## Finding the biaxial strain in the (0001) plane that gives SnGeSiC (P3m1) the wanted mean nearest-neighbour distance

Task: find the biaxial strain in the (0001) plane at which the mean nearest-neighbour distance of SnGeSiC (P3m1) reaches 2.081 Å, within 0.001 Å. Each trial is a PBEsol calculation in VASP. The settings that can be run are -3, -2, -1 and 0 %, and nothing in between.

A first calculation at 0 % yields 2.100 Å.

So far the result is too high, and it is known that stretching a crystal usually moves its atoms apart. The search therefore continues with -2 % and obtains 2.081 Å. The target of 2.081 Å is now met within the tolerance, and the search is complete.